Locating a target Debye temperature among crystals that contain oxygen

The search covers 10 crystals that contain oxygen, with a Debye temperature of 357.19 K, within 20.00 K, as the aim. One candidate at a time is calculated with PBEsol in ABINIT. The mean atomic mass of each candidate is already known and is listed below.

| candidate | mean atomic mass (u) |
|---|---|
| Si2CO6 (C2) | 18.2 |
| TiSiO4 (F-43m) | 23.3 |
| NbGaO4 (P2/c) | 37.8 |
| CdMoSiO6 (P312) | 36.9 |
| PbTiO3 (cubic perovskite) | 60.6 |
| HfPbO3 (cubic perovskite) | 86.7 |
| Ba3MgO (Pm-3m) | 90.5 |
| Au2O (Pn-3m) | 136.6 |
| SrSnO3 (cubic perovskite) | 50.9 |
| NbAlO4 (P2/c) | 30.6 |

Since earlier results for crystals that contain oxygen mostly pair a higher mean atomic mass with a lower Debye temperature, the search is steered accordingly.

The first candidate is SrSnO3, with a Debye temperature of 536.65 K. Since the result lies above the target, the next candidate should have a higher mean atomic mass. The choice is HfPbO3 (86.7 u), giving 411.11 K. Drawn through the last two results, a straight line meets the target at a mean atomic mass of about 102.1 u. Nearest among those left is Ba3MgO, at 90.5 u. It yields 179.28 K. After three runs, the search closes without a match. The guiding rule and the data gathered point to a mean atomic mass between 86.7 u and 90.5 u, but none of the remaining candidates lies there. The nearest value obtained was that of HfPbO3, at 411.11 K.